Finding the biaxial strain in the (0001) plane that gives Zn3CdO4 (P3m1) a chosen mean nearest-neighbour distance

For Zn3CdO4 (P3m1), the question is which biaxial strain in the (0001) plane gives a mean nearest-neighbour distance of 1.980 Å within 0.001 Å. It is answered with PBEsol calculations, run in VASP. Runs are possible at -1.5, -0.75, 0, +0.75 and +1.5 %, and not at any setting in between.

Starting at +0.75 %, the calculation gives 1.992 Å.

Here the value is too high, and stretching a crystal usually moves its atoms apart. This points to −0.75 % as the next setting, which yields 1.984 Å.

Following a straight line through the last two runs, the target lies near −1.50 %. The next run uses −1.5 %, the nearest setting, and gives 1.980 Å.

This meets the target of 1.980 Å within the tolerance, and no further runs are needed.

The runs described so far are gathered below, listed in the order in which they were performed.

| strain (%) | mean nearest-neighbour distance (Å) |
|---|---|
| 0.75 | 1.992 |
| −0.75 | 1.984 |
| −1.5 | 1.980 |